Thickness of a film with (11-20) faces required for a given electron affinity of MgZnCd2S4 (P3m1)

The aim is to find the thickness of a film with (11-20) faces at which the electron affinity of MgZnCd2S4 (P3m1) reaches 3.572 eV, within 0.020 eV. This is determined by calculations with PBEsol in the unnamed plane-wave code. Of all conceivable settings, runs are possible only at 4, 6, 8 and 10 Å.

The first setting tested was 8 Å, giving 3.920 eV. As the result lies above the target and the trend is not yet known, a second point was calculated at 4 Å, with the result 3.568 eV. The target of 3.572 eV is thereby met within the tolerance, and the search was stopped.